### Biaxial strain in the (0001) plane required for a target density in Ge2Sb2Te5 (P-3m1)

Calculations with rev-vdW-DF2 in VASP determine the biaxial strain in the (0001) plane at which Ge2Sb2Te5 (P-3m1) has a density of 6.33 g/cm³, to within 0.01 g/cm³. Runs are available only at -1.6, -0.8, 0, +0.8 and +1.6 %.

The search begins at 0 %, with a result of 6.28 g/cm³.

The value is too low. Since stretching a crystal usually lowers its density, the next setting is −0.8 %, which gives 6.33 g/cm³.

The target was 6.33 g/cm³. This result is within tolerance, and the search stops here.